# Crystals of the CsCl type that contain mercury: screening by maximum zone-centre phonon frequency without LO shift

Which of these 9 crystals of the CsCl type that contain mercury reaches a maximum zone-centre phonon frequency without LO shift of 274.41 cm⁻¹ within 4.00 cm⁻¹? Running them in turn with PBEsol in VASP.

Volume per atom of the candidates, from earlier calculations:

```
candidate  volume per atom (Å³)
CaHg                       25.8
BaHg                       34.2
YHg                        24.6
MgHg                       20.3
SrHg                       30.2
LiHg                       17.4
TlHg                       26.4
NiHg                       14.9
LuHg                       23.2
```

Earlier results on crystals of the CsCl type that contain mercury: as the volume per atom rises, the maximum zone-centre phonon frequency without LO shift mostly falls. A larger volume per atom usually means a lower maximum zone-centre phonon frequency without LO shift. This guides which candidate to try. Run 1 is BaHg. Its maximum zone-centre phonon frequency without LO shift comes out at 75.66 cm⁻¹. This is below the target, so a crystal with a smaller volume per atom is next: LiHg, with 17.4 Å³. It gives 275.01 cm⁻¹. The crystal we looked for is found. The search ends.